Choosing the biaxial strain in the (0001) plane that gives TaVN2 (P-6) a wanted mean nearest-neighbour distance

This search concerns TaVN2 (P-6) and its mean nearest-neighbour distance. The target is 1.9976 Å, with a tolerance of 0.0030 Å. The setting to vary is the biaxial strain in the (0001) plane, and the runs use PBE in VASP 6.6.1. Runs can be carried out at -2, -1, 0, +1 and +2 % and at no other settings.

The first run is at 0 %. It gives 1.9927 Å. At this point the value is too low. The relevant fact is that stretching a crystal usually moves its atoms apart. This points to +2 % as the next setting. The run gives 2.0203 Å.

Between 0 % and +2 % the value crosses the target. The next setting, +1 %, lies in that range. It yields 2.0063 Å. Between 0 % and +1 % the result passes the target of 1.9976 Å. Neither of these neighbouring settings lands within the tolerance. There is no further setting between them. The closest is 0 %, giving 1.9927 Å. Linear interpolation places the target at about +0.4 %.